Sought here is a crystal among 10 crystals that contain tantalum with a volume per atom of 12.2 Å³, within 0.3 Å³. Values come from SevenNet-l3i5 in SevenNet 0.13.0, one candidate at a time. Already known for every candidate is its mean atomic mass, given here.

| candidate | mean atomic mass (u) |
|---|---|
| Hf3Ta3C2N (P3) | 124.04 |
| TiTa (P4/nmm) | 114.41 |
| LuScTa2O8 (P2) | 59.15 |
| LiTa2AgO6 (R32) | 57.27 |
| TaWC2 (P4/mmm) | 97.20 |
| Zr3Ta2C5 (P-6m2) | 69.56 |
| HfTa2 (cubic Laves) | 180.13 |
| TaPO (C2/m) | 75.97 |
| Ta2WMoP4 (P3m1) | 95.70 |
| YScTa2O8 (C2) | 51.98 |

The choice is guided by earlier results for crystals that contain tantalum: where the mean atomic mass is higher, the volume per atom is mostly larger too.

1. A first calculation, for TiTa, returns 17.7 Å³.
2. Above target, so the search moves to a lower mean atomic mass: YScTa2O8 at 51.98 u gives 12.0 Å³.

The search ends here, after two runs: this crystal meets the target, 12.2 Å³.